**Search for a target elastic constant C33 among crystals that contain gallium**

Among 13 crystals that contain gallium, a crystal is sought whose elastic constant C33 equals 115 GPa, within 7 GPa. Each candidate is calculated in turn with PBEsol in VASP 6.6.1. Each candidate's volume per atom, from earlier calculations, appears in the table below.

```
candidate          volume per atom (Å³)
Al2GaSb2P (P3m1)                   25.9
Ga4InP5 (I-4)                      21.0
GaRu (CsCl type)                   13.4
Ta3GaRu2 (P4/mmm)                  15.9
Ga4InN5 (I-4)                      12.1
Ga3SbAs2 (I-4m2)                   24.6
GaCu2 (I4/mmm)                     12.5
AlGa3Se6 (R3)                      21.1
GaInAg2Te4 (I-4)                   31.4
Al2GaSb3 (P3m1)                    29.1
GaIn2AsP2 (P3m1)                   24.5
LiGaS2 (P-3m1)                     16.1
GaTlCu2S4 (I-42m)                  19.9
```

Among crystals that contain gallium, a larger volume per atom has mostly gone with a lower elastic constant C33 in earlier results. The choice of candidate follows this. Calculation begins with Ta3GaRu2, which gives 273 GPa. This is too high, so a crystal with a larger volume per atom comes next: Al2GaSb2P, whose volume per atom is 25.9 Å³. It gives 120 GPa. The result matches the target of 115 GPa within the tolerance, so this is the crystal that was looked for.